# Determination of the biaxial strain in the (001) plane yielding a specified volume per atom for ZrTiSn2O6 (Amm2)

A volume per atom of 14.074 Å³, within 0.020 Å³, was sought for ZrTiSn2O6 (Amm2) by varying the biaxial strain in the (001) plane. All runs were performed with PBE in VASP 6.6.1. No settings other than -1.5, -0.75, 0, +0.75 and +1.5 % can be used in the calculations.

The first run, at 0 %, gave 14.165 Å³. Because stretching a crystal usually gives it more volume, a value that is too high indicates on which side the next setting should lie. Accordingly, -1.5 % was tried, with a result of 13.969 Å³. According to a straight line through the two latest results, the target lies at about -0.70 %. At -0.75 %, the nearest possible setting, 14.064 Å³ was obtained. The value agrees with the target of 14.074 Å³ within the tolerance, and the search was therefore stopped after three runs.